At which biaxial strain in the (0001) plane does MoTe2 (P6_3/mmc) have a basal-plane lattice thermal conductivity at 300 K of 22.9 W/(m K), within 0.1 W/(m K)? The calculations below, done with rev-vdW-DF2 in VASP 6.6.1, answer this. The available settings for runs are -3, -2, -1 and 0 %, and no others.

At 0 %, the first run gives 22.5 W/(m K). With the first run at the limit of the range giving a value that was too low, every remaining setting lies on one side of it. Next in line was -1 %, which gave 22.9 W/(m K). This lies within the tolerance of the target, which ends the search.